We look for a crystal among 14 crystals of four elements with an elastic constant C11 of 325.08 GPa. A result within 10.00 GPa counts. Each candidate is calculated on its own with SevenNet-0+D3(BJ) in SevenNet.

We already have the formation energy for each candidate from earlier calculations. Here they are.

\begin{tabular}{lrr}
\hline
candidate & structure & formation energy (eV/atom) \\
\hline
ScAl2GaO6 & R3 & -2.94 \\
Cs2CdS2O6 & R-3m & -1.65 \\
Zn4SiSnO8 & F-43m & -1.74 \\
Ga2Tl2TeSe3 & P3m1 & -0.27 \\
Ba2AgSbO6 & I4/m & -1.81 \\
La2YAlO6 & R-3 & -3.45 \\
ZnCdHgTe3 & P3m1 & -0.28 \\
AlGaIn2O6 & R-3 & -2.02 \\
AlHgAsSe & R3m & -0.32 \\
ScGaCu2O4 & P-3m1 & -1.87 \\
Ga4TeSeS2 & R3m & -0.54 \\
BiSbTeSe2 & R3m & -0.29 \\
BaTaNO2 & P4mm & -2.45 \\
Y2AlGaO6 & R3 & -3.11 \\
\hline
\end{tabular}

For crystals of four elements, earlier results show that the formation energy and the elastic constant C11 mostly move in opposite ways. So a higher formation energy points to a lower elastic constant C11. I chose candidates with this in mind.

First we calculate BiSbTeSe2. It gives 69.21 GPa.

That value is too low. We move to a lower formation energy and take BaTaNO2, whose formation energy is -2.45 eV/atom. The result is 340.63 GPa.

The last two results give a linear estimate of about -2.33 eV/atom for the formation energy. Among those left, AlGaIn2O6 is nearest, at -2.02 eV/atom. It gives 319.13 GPa.

This is within the tolerance of the target. So this is the crystal we were looking for.